To identify the share of Ni replaced by Pd giving a mean nearest-neighbour distance of 2.303 Å (tolerance 0.004 Å) for CoNi3Si8 (Pmmm), we performed PBEsol calculations in VASP at several settings. Runs are available at 0, 33.3, 66.7 and 100 % and at no other settings.

Starting at 33.3 %, we obtain 2.325 Å. Since the first value is above the target and its dependence on the setting is not yet known, a second run at 66.7 % was made. The result is 2.345 Å. This moves away from the target. Going in the opposite direction to 0 % yields 2.303 Å. As this falls within the tolerance, the search stops, having taken three runs in total.